The mean nearest-neighbour distance of Al2Pt (antifluorite) was calculated with the unnamed code at the r2SCAN level for several values of the pressure, until a value of 2.5401 Å was reached within 0.0010 Å. Only the settings 0, 1.5, 3 and 4.5 GPa could be sampled in the calculations.

A first run at 0 GPa gave 2.5579 Å. The value obtained so far was too high. Since pressure usually brings the atoms closer together, the search moved to 3 GPa, which gave 2.5406 Å. Agreement within the tolerance was thereby reached after two runs, and the search was ended.